Among 15 crystals that contain bismuth, we look for one with a volume per atom of 15.0 Å³, within 0.7 Å³. Each candidate is calculated in turn with PBE in VASP 6.6.1.

Below, the mean atomic mass is listed for each candidate. These values are already known.

```
candidate	structure	mean atomic mass (u)
BiO4	P6mm	55
BiSb2O2	I4/mmm	97
BiTe	NiAs type	168
BiAs	P6_3mc	142
BiTe2	cubic Laves	155
Sr4Bi	Im-3m	112
Pd2Bi2Te	C2	152
PrBiC	P4/mmm	121
Li4PbBi	F-43m	74
InBi	P4/nmm	162
Sn2Bi2Te	P-3m1	157
CdBi2	P6_3/mmc	177
NaHf3NbBi3	P6mm	160
Zn3BiO	Pm-3m	84
GaBi	zinc blende	139
```

Earlier results for crystals that contain bismuth show that those with a higher mean atomic mass mostly have a larger volume per atom. This guides the choice among the candidates. For BiSb2O2, calculated first, the result is 20.1 Å³. The result is above the target. We turn to Li4PbBi, whose mean atomic mass is lower at 74 u, and obtain 21.5 Å³. Against the rule of thumb, Li4PbBi lies further from the target. Other factors than the mean atomic mass play a part, and we go on. To lower the result, we choose BiO4, whose mean atomic mass of 55 u is lower. The calculation gives 14.9 Å³. This crystal is therefore the one sought, and the search ends after three runs.